**Finding the thickness of a film with (11-20) faces that gives CoPt (WC type) the wanted mean nearest-neighbour distance**

Let's find which thickness of a film with (11-20) faces brings the mean nearest-neighbour distance of CoPt (WC type) to 2.5635 Å, within 0.0010 Å. The calculations use MEAM in LAMMPS 22 Jul 2025. Runs exist for 5.4, 6.7, 8 and 9.4 Å. Those are the only settings we can pick from.

So first we try 9.4 Å. That gives 2.5833 Å. So the opening run was at the edge of the range, and it gave too high a value. There is no room to go further out, which means every remaining candidate is on one side. We take 6.7 Å next and get 2.5670 Å. Right direction, not far enough. So we continue to 5.4 Å and get 2.5634 Å. That meets the target of 2.5635 Å within the tolerance. The search took three runs in total.

To keep track, the table below lists every run so far in the order it was carried out.

<table>
<tr><th>thickness (Å)</th><th>mean nearest-neighbour distance (Å)</th></tr>
<tr><td>9.4</td><td>2.5833</td></tr>
<tr><td>6.7</td><td>2.5670</td></tr>
<tr><td>5.4</td><td>2.5634</td></tr>
</table>